At which biaxial strain in the (0001) plane does the mean nearest-neighbour distance of TiNbCrN3 (P3m1) reach 2.0636 Å? A deviation of 0.0010 Å is allowed. The runs use PBEsol in VASP. The settings at which a calculation may be performed are restricted to -3, -2, -1 and 0 %.

At 0 %, the first run yields 2.0875 Å.
So far the result was too high. It is known that stretching a crystal usually moves its atoms apart. That pointed to -1 % as the next setting. The run gave 2.0786 Å.
A linear estimate puts the target near -2.7 %. The nearest setting available is -3 %. There the result is 2.0630 Å.
This result is within the tolerance. In total the search used three runs.